Which of 9 crystals of space group C2/m that contain chlorine has a minimum direct gap of 2.690 eV, within 0.100 eV? The minimum direct gap is calculated for one candidate at a time with PBE+D3 in CP2K 2026.2. The table lists the formation energy of every candidate, taken from earlier calculations.

| candidate | formation energy (eV/atom) |
|---|---|
| CaMgCl4 | -2.2009 |
| Mg3Bi2S2Cl8 | -1.2398 |
| Bi4PClO4 | -0.7859 |
| NaInCl4 | -1.5016 |
| Hg3Bi2S2Cl8 | -0.8110 |
| Cd3Bi2S2Cl8 | -0.9848 |
| MgZnCl4 | -1.5586 |
| InAuCl4 | -0.7620 |
| Zn3Bi2S2Cl8 | -0.9684 |

The choice of candidate follows a pattern seen earlier for crystals of space group C2/m that contain chlorine. Where the formation energy is higher, the minimum direct gap is mostly smaller.

First comes CaMgCl4, whose minimum direct gap is 4.639 eV. Since the value exceeds the target, MgZnCl4 follows, with a higher formation energy of -1.5586 eV/atom. It yields 4.424 eV. The result is above the target. We turn to Cd3Bi2S2Cl8, whose formation energy is higher at -0.9848 eV/atom, and obtain 2.651 eV. With a value this close to the target of 2.690 eV, this crystal is the answer, found after three runs.